There are 11 crystals that contain aluminium to choose from. We want one whose minimum direct gap is 4.767 eV, to within 0.100 eV. The minimum direct gap is calculated for each candidate in turn, with VASP at the G0W0@PBE level. Structure relaxation was done separately, with PBEsol. The mean atomic mass is already known for every candidate. It is listed below.

```
candidate   structure  mean atomic mass (u)
Ga3AlN4            Pm                 36.52
Al2O3             R-3                 20.39
GaAl3N4          P3m1                 25.84
GaAlN2            R3m                 31.18
LaYAl2O6        P-3m1                 37.78
AlH3             R-3c                  7.50
AlAgS2           P3m1                 49.74
LaAlO3           P3m1                 42.78
Al2InSb2As      I-4m2                 81.20
Sc2AlInN4      P4/mmm                 35.97
LaScAl2O6       Fm-3m                 33.38
```

In earlier results for crystals that contain aluminium, candidates whose mean atomic mass is higher mostly have a minimum direct gap that is smaller. We rely on this when choosing.

The search begins with Ga3AlN4, which gives 3.682 eV. Since the value is too low, we look for a lower mean atomic mass. GaAlN2 has 31.18 u. It gives 4.089 eV. Drawing a straight line through the last two results gives a mean atomic mass of about 22.28 u. We pick Al2O3, whose mean atomic mass of 20.39 u is closest. It gives 8.508 eV. From a linear estimate, the target sits at a mean atomic mass of about 29.52 u. GaAl3N4 (25.84 u) is the closest candidate left. We get 4.834 eV. The result is close enough to the target. So this crystal is the one we wanted.